Choosing among films that contain aluminium to match a set ionisation energy

The question here is which of 14 films that contain aluminium has an ionisation energy of 6.059 eV, to within 0.040 eV. We calculate the ionisation energy for one candidate at a time with HSE06@PBE in GPAW. Structures were not relaxed in these runs but taken from a prior relaxation with PBEsol.

Earlier calculations give the following band gaps for the candidates.

\begin{tabular}{lrrr}
\hline
candidate & crystal structure & film & band gap (eV) \\
\hline
AlGa2P2N(100) & Imm2 & 3.6 Å & 1.97 \\
LaAlH6(11-20) & R-3m & 6.4 Å & 3.45 \\
AlGaInN3(100) & P2\_1 & 9.8 Å & 2.57 \\
AlGa3As2P2(010) & Cm & 7.9 Å & 1.78 \\
Al2GaAsP2(11-20) & P3m1 & 7.8 Å & 1.88 \\
AlGaSbP(11-20) & – & 8 Å, Sb at the surface & 0.66 \\
Al2Ga4SbAsP4(11-20) & – & 8 Å, As at the surface & 1.58 \\
Al2B3P5(010) & Cm & 6.8 Å & 1.49 \\
Al3Ga2P4N(010) & Cm & 3.7 Å & 3.12 \\
GaAlP2(100) & Pmn2\_1 & 5.8 Å & 1.85 \\
GaAl3N4(010) & Cm & 7.8 Å & 3.74 \\
AlB2N3(11-20) & P3m1 & 8.2 Å & 3.65 \\
InAlN2(11-20) & P3m1 & 9.9 Å & 2.07 \\
Al2SbP(11-20) & P3m1 & 8.2 Å & 1.83 \\
\hline
\end{tabular}

Earlier results for films that contain aluminium show that those with a larger band gap mostly have a higher ionisation energy, which guides the choice.

A first calculation, for Al3Ga2P4N(010), yields an ionisation energy of 6.363 eV.

The result is too high. Choosing a smaller band gap, we take AlGaInN3(100), whose band gap is 2.57 eV, and get 6.362 eV.

Since the value is too high, a crystal with a smaller band gap comes next. That is InAlN2(11-20), at 2.07 eV, and it yields 6.071 eV.

That makes this the crystal we were after, and the search is complete.